Question: which of 10 crystals that contain cadmium reaches a band gap of 1.623 eV, within 0.060 eV? Candidates are taken one by one and calculated with vdW-DF-C09 in SIESTA. From previous calculations, the formation energies of the candidates are:

| candidate | structure | formation energy (eV/atom) |
|---|---|---|
| CdPbTeSe | P-6m2 | −0.2046 |
| Cd3Sn5O8 | Fmm2 | −1.1857 |
| CdMoSnO6 | P312 | −1.8338 |
| CdSn5O6 | P4mm | −1.3964 |
| CdSn3Se4 | C2/m | −0.4752 |
| Cd4HgSe5 | Cm | −0.4322 |
| CdSe | rock salt | −0.5186 |
| Cd4HgS5 | Cm | −0.7260 |
| CdGe2SnO7 | C2 | −1.6088 |
| CdH2O2 | P-3m1 | −1.1743 |

Earlier results for crystals that contain cadmium show that those with a higher formation energy mostly have a smaller band gap. This guides the choice of the next candidate. For Cd4HgS5, the first candidate, the result is 0.823 eV. The value falls short, so the next choice is CdSn5O6, with a lower formation energy of −1.3964 eV/atom. It comes out at 0.272 eV. The calculation for CdSn5O6 moved away from the target. The formation energy does not decide everything, and the search continues from here. Since the value lies below the target, we take CdMoSnO6, whose formation energy is lower at −1.8338 eV/atom. Its result is 1.636 eV. That matches the target 1.623 eV within the tolerance, and the search ends after three runs.